### Search over biaxial strain in the (100) plane for a chosen mean nearest-neighbour distance of WSi2 (I4/mmm)

Target: a mean nearest-neighbour distance of 2.610 Å for WSi2 (I4/mmm), within 0.002 Å. Calculations with revPBE in SIESTA search over biaxial strain in the (100) plane. Available settings for runs: -1.5, -1, -0.5 and 0 %, and none in between.

The first run, at 0 %, gives 2.624 Å. It is known that stretching a crystal usually moves its atoms apart. With the current value too high, the next setting is -0.5 %, giving 2.611 Å. That meets the target of 2.610 Å within tolerance. The search stops here, after two runs.